PBE calculations in FLEUR are used to find the pressure that gives CaF2 (fluorite) a band gap of 7.55 eV. A result within 0.02 eV counts as a match. PBEsol was used for the preceding structure relaxation. The choice of setting is limited to 0, 2, 4 and 8 GPa.

The first calculation is done at 0 GPa. It gives 7.41 eV. An extreme setting was tried first. The value it gave was too low. Only one direction is left open. With 4 GPa, the value is 7.67 eV.

The next setting comes from a straight line through the last two runs, which gives about 2.2 GPa. The nearest available choice is 2 GPa. The run there gives 7.54 eV. That is within the allowed distance from 7.55 eV. The search is complete.